### Which biaxial strain in the (100) plane gives AlInSbAs (Pmm2) the wanted mean nearest-neighbour distance

The question for AlInSbAs (Pmm2) is which biaxial strain in the (100) plane gives a mean nearest-neighbour distance of 2.6590 Å within 0.0030 Å. Runs with PBE in GPAW 26.7.0 settle it. The available runs cover -3, -1.5, 0, +1.5 and +3 % and no other settings.

The search begins at 0 %, which gives 2.6427 Å. The current result is too low, and stretching a crystal usually moves its atoms apart. The search accordingly continues with +3 % and obtains 2.6715 Å. From the last two runs, a linear estimate gives +1.7 %. At +1.5 %, the closest available setting, the result is 2.6574 Å. With this, the target is met and the search is complete.